A crystal with a density of states near the Fermi level of 0.677 states/eV per atom within 0.010 states/eV per atom is sought among 9 crystals that contain carbon. The calculations, performed one candidate at a time, employ PBE in FLEUR MaX-R8.1. All calculations were performed on structures previously relaxed at the rev-vdW-DF2 level.

The candidates and their known mean atomic mass are listed as follows.

<table>
<tr><th>candidate</th><th>mean atomic mass (u)</th></tr>
<tr><td>Mo3Ge2Sn2C3 (P3m1)</td><td>70.7</td></tr>
<tr><td>Mo3Sn2Pb2C3 (P3m1)</td><td>97.6</td></tr>
<tr><td>Ge2SnPb2C (P3m1)</td><td>115.1</td></tr>
<tr><td>Ge3Sn2C3 (P3m1)</td><td>61.4</td></tr>
<tr><td>CrBC (R-3m)</td><td>24.9</td></tr>
<tr><td>Si2Ge2SnC (P3m1)</td><td>55.4</td></tr>
<tr><td>CrAlC (R-3m)</td><td>30.3</td></tr>
<tr><td>TaC (R3m)</td><td>96.5</td></tr>
<tr><td>CrPC (R-3m)</td><td>31.7</td></tr>
</table>

Earlier results for crystals that contain carbon show that those with a higher mean atomic mass mostly have a lower density of states near the Fermi level. This tendency guides the choice of candidates. We begin with Mo3Ge2Sn2C3, for which the density of states near the Fermi level comes out as 0.521 states/eV per atom. With the result too low, CrPC is selected for its lower mean atomic mass (31.7 u). Its calculated value is 0.673 states/eV per atom. With this result, the desired crystal has been found after two runs in total.